Which of these 12 crystals of space group Imma that contain tungsten reaches a density of 13.8 g/cm³, within 0.2 g/cm³? Candidates are calculated singly with PBE in VASP.

The table below lists the mean atomic mass of each candidate, known in advance.

| candidate | mean atomic mass (u) |
|---|---|
| WMo | 140 |
| NbW | 138 |
| HfTaW | 181 |
| TiW | 116 |
| TaWC2 | 97 |
| W2Si3Ge | 87 |
| HfMnW | 139 |
| ZrVW | 109 |
| HfWC2 | 97 |
| HfCrW | 138 |
| ScVW | 93 |
| TiVW | 94 |

Earlier results for crystals of space group Imma that contain tungsten show mean atomic mass and density mostly rising together: a higher mean atomic mass, a higher density. The next candidate is chosen accordingly.

Calculating ScVW first yields a density of 8.7 g/cm³. To bring the value up, we choose a higher mean atomic mass. HfMnW has 139 u and gives 14.1 g/cm³. Since the value is too high, HfCrW follows, its mean atomic mass being lower at 138 u. It yields 13.8 g/cm³. Its value matches 13.8 g/cm³ within the tolerance, so this is the crystal looked for.